Our aim is to find the pressure at which SiGeO4 (Cmmm) has a band gap of 5.16 eV, within 0.02 eV. To this end we carry out a series of GLLB-SC calculations in GPAW. The starting point for these calculations was a set of structures already relaxed with PBE. We should keep in mind that runs are possible only at 0, 2, 4, 6 and 8 GPa.

At 0 GPa, the first calculation gives a value of 4.92 eV. A value that is too low at an end of the range tells us which way to go, since settings exist on one side only. The next step is 4 GPa, and this run gives 5.16 eV. Since this is within the tolerance of the target, the search ends at this point.